Selecting among crystals that contain arsenic by effective hole mass

There are 8 crystals that contain arsenic to choose from. We look for one with an effective hole mass of 0.35 mₑ, within 0.01 mₑ, calculating one candidate at a time with optB88-vdW in CP2K. The crystal structures had been relaxed beforehand with a different method, PBEsol.

Previous calculations supply the minimum direct gap for all candidates. They are listed below.

```
candidate,structure,minimum direct gap (eV)
Al2GaAs3,Imm2,1.36
Al3AsP2,P3m1,2.50
Al5InAs6,P31m,1.58
Ga5As4P,R3m,0.53
Al5Sb3As2,I-4m2,0.92
Al5As2P3,I-4m2,1.82
AlGa4As3P2,R3m,0.81
Al7GaSb4As4,Cm,0.53
```

Among crystals that contain arsenic, a larger minimum direct gap has mostly gone with a larger effective hole mass in earlier results. The search uses this to choose among the candidates.

A first calculation for Al5Sb3As2 gives an effective hole mass of 0.20 mₑ. This is too low, so a crystal with a larger minimum direct gap comes next. It is Al5As2P3, with a minimum direct gap of 1.82 eV, and it gives 0.34 mₑ. This lies within the tolerance. This crystal is the one that was sought.